**Search over thickness of a film with (010) faces for a given electron affinity in Cd3HgTe4 (Cm)**

This section looks for the thickness of a film with (010) faces at which the electron affinity of Cd3HgTe4 (Cm) is 3.94 eV, within 0.03 eV. All runs use PBEsol in VASP. Calculations can be carried out only at the following settings: 4.6, 6.9, 9.2 and 11.5 Å.

At 11.5 Å, the first run gives 4.08 eV. With the first run at the end of the available range and its result too high, all remaining candidates lie on one side. 9.2 Å is tried next and gives 3.95 eV. After two runs, the search ends at 9.2 Å, where the result of 3.95 eV meets the target of 3.94 eV.